Which biaxial strain in the (0001) plane gives Si5Ge (P3m1) a maximum zone-centre phonon frequency without LO shift of 488.55 cm⁻¹? A deviation of up to 0.60 cm⁻¹ is accepted. The maximum zone-centre phonon frequency without LO shift is calculated with PBEsol in VASP 6.6.1. The available settings are 0, +0.75, +1.5 and +2.25 %. No others can be computed.

The first setting tried is 0 %. It yields 497.46 cm⁻¹.

The result is too high, and the first run sat at the edge of the range. So only one direction is left. Running +1.5 % gives 488.21 cm⁻¹.

The target is 488.55 cm⁻¹, and this result lies within the tolerance. We stop here.

An interpolation between runs puts exactly 488.55 cm⁻¹ at about +1.445 %.